Candidates for a target work function among films with (111) faces

Which of 16 films with (111) faces has a work function of 4.4 eV within 0.1 eV? Candidates are calculated one at a time with r2SCAN in the unnamed plane-wave code.

Candidate mean nearest-neighbour distances from earlier calculations are tabulated below.

```
candidate        crystal structure                     film  mean nearest-neighbour distance (Å)
Ac3La(111)              Cu3Au type                    9.4 Å                                3.870
In(111)                        bcc                    4.3 Å                                3.267
InPt3(111)              Cu3Au type                    4.6 Å                                2.755
In8Ag3Au(111)                Pm-3m                    3.8 Å                                2.786
Ti2Co3Pt15(111)                  –  11 Å, Ti at the surface                                2.684
NiSi2(111)                fluorite                   15.6 Å                                2.310
Mo(111)                        bcc                    6.3 Å                                2.613
YSn3(111)               Cu3Au type                   13.4 Å                                3.141
Th3Na(111)              Cu3Au type                   14.3 Å                                3.436
ThTl3(111)              Cu3Au type                    8.2 Å                                3.278
Sc6In2O(111)                 Fm-3m                   15.4 Å                                2.430
Fe2Co3Pt15(111)                  –  11 Å, Fe at the surface                                2.686
Ti3Au(111)              Cu3Au type                   13.9 Å                                2.843
PdTe2(111)                    Pa-3                   11.4 Å                                2.687
GdPt3(111)              Cu3Au type                    7.1 Å                                2.869
Al3Sb2(111)                      –  12 Å, Sb at the surface                                2.851
```

Among films with (111) faces, mean nearest-neighbour distance and work function mostly move in opposite directions in earlier results: a larger mean nearest-neighbour distance goes with a smaller work function. The search uses this.

Ti2Co3Pt15(111) is calculated first. Its work function is 5.3 eV. The last value is too high. Moving to a larger mean nearest-neighbour distance, the next candidate is In(111), with 3.267 Å. It gives 4.0 eV. Joining the last two results by a straight line gives a mean nearest-neighbour distance of roughly 3.088 Å for the target. The closest candidate left is YSn3(111), with 3.141 Å. It gives 3.9 eV. The value for YSn3(111) is further from the target than before, which the rule of thumb does not predict. Other factors besides the mean nearest-neighbour distance apply, and the search proceeds. Since the value falls short of the target, Ti3Au(111) is chosen next for its smaller mean nearest-neighbour distance of 2.843 Å. Result: 4.3 eV. This crystal meets the target of 4.4 eV within tolerance. The search ends after four runs.